The lattice parameter b of Si2GeSn3N8 (Pm) as a function of pressure

At what pressure would the lattice parameter b of Si2GeSn3N8 (Pm) reach 3.1113 Å, within 0.0020 Å? Calculations with LDA in CP2K 2026.2 were used to find out. Only a fixed set of settings was available for the simulations: 0, 2, 4 and 6 GPa.

The first run, at 0 GPa, gave 3.1451 Å.

The value so far was too high. Since pressure usually shortens the lattice parameters, the next run used 2 GPa, which gave 3.1329 Å.

A linear estimate from the last two runs put the target near 5.5 GPa, so the run was made at 6 GPa, the closest setting available. It gave 3.1102 Å.

The value was within the tolerance of the target, which ended the search after three runs.